Using SevenNet-0 in SevenNet 0.13.0, I calculate the maximum zone-centre phonon frequency without LO shift of 14 crystals of space group R3m one at a time until one reaches 287.3 cm⁻¹ within 10.0 cm⁻¹.

For each candidate, the mean nearest-neighbour distance from earlier calculations is:

| candidate | mean nearest-neighbour distance (Å) |
|---|---|
| Ti5Pt5Si2Ge3 | 2.559 |
| CuPSe2 | 2.333 |
| Ga7Sb2P5 | 2.403 |
| YAgSeO | 2.497 |
| Al7Sb2P5 | 2.403 |
| LiMg2Cd3O8 | 2.086 |
| AlInCd3O6 | 2.145 |
| LiGaS2 | 2.274 |
| In7Sb2P5 | 2.609 |
| AlRu8W3 | 2.628 |
| CaMnS2 | 2.490 |
| MgZrNi2Sb2 | 2.634 |
| ScGaO3 | 2.055 |
| Mg2Cu2CO | 2.128 |

For crystals of space group R3m, earlier results link a larger mean nearest-neighbour distance to a lower value of maximum zone-centre phonon frequency without LO shift in most cases. I pick candidates with this in mind.

For Mg2Cu2CO, the first candidate, the maximum zone-centre phonon frequency without LO shift comes out as 578.7 cm⁻¹. That is too high, so I take a crystal with a larger mean nearest-neighbour distance next: Ti5Pt5Si2Ge3, whose mean nearest-neighbour distance is 2.559 Å. It gives 264.7 cm⁻¹. A linear estimate from the last two results gives a mean nearest-neighbour distance of roughly 2.528 Å. The closest remaining candidate is YAgSeO (2.497 Å), which yields 289.6 cm⁻¹. The result lies within the tolerance, so this crystal is the one sought.